Finding the biaxial strain in the (100) plane that gives GaAlN2 (Pmn2_1) a chosen volume per atom

Using PBEsol in VASP 6.6.1, we search for the biaxial strain in the (100) plane at which the volume per atom of GaAlN2 (Pmn2_1) comes to 11.157 Å³, allowing a deviation of 0.040 Å³. The calculations cover only the settings -3, -1.5, 0, +1.5 and +3 %.

The search opens with a run at 0 %. It yields 10.911 Å³. So far the value is too low. Given that stretching a crystal usually gives it more volume, the search turns to +3 %, where the calculation yields 11.389 Å³. A linear estimate from the last two runs places the target near +1.5 %. We run at +1.5 %, the closest available setting, and obtain 11.142 Å³. The value falls within the tolerance, which concludes the search.